# Finding the biaxial strain in the (0001) plane that gives Ba2TiVS6 (P-3m1) the density we want

At which biaxial strain in the (0001) plane does Ba2TiVS6 (P-3m1) reach a density of 3.93 g/cm³, within 0.01 g/cm³? We answer that by running SevenNet-0 calculations in SevenNet. We can only run it at -2, -1, 0, +1 and +2 %, so those are the settings to pick from.

Our first run is at 0 %, and it comes out at 4.06 g/cm³. We know that stretching a crystal usually lowers its density. With the current value too high, the sensible next step is +1 %, and that gives 3.99 g/cm³. The linear estimate from the last two runs puts the target at about +1.9 %. At +2 %, the nearest option, we get 3.93 g/cm³. That lands inside the tolerance around the target of 3.93 g/cm³, so we stop.

The table below lists every run described so far, in the order it was made.

\begin{tabular}{lr}
\hline
strain (\%) & density (g/cm³) \\
\hline
0 & 4.06 \\
1 & 3.99 \\
2 & 3.93 \\
\hline
\end{tabular}